# Screening crystals of space group Pnma for a chosen minimum direct gap

The problem is to find which of 14 crystals of space group Pnma has a minimum direct gap of 7.6 eV, within 0.2 eV. The minimum direct gap is calculated with HSE06@PBE in GPAW, for one candidate at a time. It should be mentioned that the crystal structures had been relaxed with PBE before these values were calculated.

Each candidate's mean atomic mass is known already, and the table below lists it.

| candidate | mean atomic mass (u) |
|---|---|
| BaBr2 | 99.05 |
| Al2SiO5 | 20.26 |
| BiF3 | 66.49 |
| Li3NO4 | 12.35 |
| Sr2ZnS3 | 56.13 |
| SrCaGe | 66.78 |
| SrZrO3 | 45.37 |
| KSn3P3 | 69.74 |
| SrF2 | 41.87 |
| CsBaBr3 | 101.99 |
| SrHfO3 | 62.82 |
| InBiO3 | 74.36 |
| BaI2 | 130.38 |
| SrBr2 | 82.48 |

The choice is guided by a tendency seen in earlier results for crystals of space group Pnma: a higher mean atomic mass mostly goes with a smaller minimum direct gap.

1. The first candidate is SrCaGe. Its minimum direct gap comes out as 0.9 eV.
2. Since the value is too low, the next candidate should have a lower mean atomic mass. We choose Li3NO4 (12.35 u), which gives 7.5 eV.

The value is within the tolerance of the target, and this crystal is the one sought.